### Finding the pressure at which Rb2CdPbCl6 (P4/mmm) has the wanted mean nearest-neighbour distance

The question for Rb2CdPbCl6 (P4/mmm) is at which pressure its mean nearest-neighbour distance reaches 2.820 Å, within 0.005 Å. We answer it with PET-MAD-S 1.6 calculations in UPET 0.3.1. The available settings are 0, 1.5, 3 and 4.5 GPa, and any answer must come from this list.

Our first calculation was done at 0 GPa. It gives 2.857 Å. Our current value was too high. Physics helps here: pressure usually brings the atoms closer together. That fixes the side of the next setting, 3 GPa, and the run there gave 2.789 Å. From a linear estimate through the last two points, the target lies near 1.6 GPa. We ran the closest available setting, 1.5 GPa, and obtained 2.820 Å. The value is within the tolerance, and we stopped the search at this point, after three runs in total.